We sought the biaxial strain in its plane at which the mean nearest-neighbour distance of HfSn3Se6S2 (single layer) reaches 2.6279 Å, within 0.0010 Å. The mean nearest-neighbour distance was calculated with PBEsol in Quantum ESPRESSO. Only -1.5, -0.75, 0, +0.75 and +1.5 % are available as settings for the runs.

Starting at +1.5 %, we obtain 2.6545 Å.
It is known that stretching a crystal usually moves its atoms apart. The result so far was too high, so the next setting was +0.75 %. This gave 2.6476 Å.
From a straight line through the last two results, the target lies at about -1.39 %. At -1.5 %, the closest setting, the value is 2.6273 Å.
The target is reached at -1.5 %, with 2.6273 Å. In total we made three runs.